### Finding the biaxial strain in the (0001) plane that gives Hf4SeS7 (P3m1) the wanted effective hole mass

Our question is this: which biaxial strain in the (0001) plane brings the effective hole mass of Hf4SeS7 (P3m1) to 0.535 mₑ, to within 0.070 mₑ? To find out, we run calculations with r2SCAN+rVV10 in VASP 6.6.1. We can only run the calculations at the following settings: -2.25, -1.5, -0.75 and 0 %. Values in between are not available.

The first run, at -2.25 %, gives 0.339 mₑ. Here is what we know so far: the first run used the end of the range, and its value is too low. The remaining settings all lie on one side of it. Trying -1.5 % next, we get 0.346 mₑ. That was the right direction, but we are still short of the target. Going on to -0.75 % gives 0.720 mₑ. So the search ends without a match. The target, 0.535 mₑ, lies between the results of the neighbouring settings -1.5 % and -0.75 %, and neither is close enough. Of the two, -0.75 % comes closest with 0.720 mₑ. If we join the two results with a straight line, it crosses the target at about -1.12 %.